On the choice of biaxial strain in the (001) plane that gives AlP (zinc blende) a desired volume per atom

This section follows a search for the biaxial strain in the (001) plane that gives AlP (zinc blende) a volume per atom of 20.60 Å³, within 0.02 Å³, the volume per atom being calculated with PET-OMAD-S in UPET. The search is confined to the settings 0, +0.75, +1.5 and +2.25 %, since these are the only ones at which a run can be made.

Starting at +1.5 %, one obtains 20.75 Å³.

It is known that stretching a crystal usually gives it more volume. With the current value too high, this fixes the side on which the search must continue, and the run with +0.75 % returned 20.61 Å³. This meets the target 20.60 Å³ within the tolerance, which concludes the search after two runs.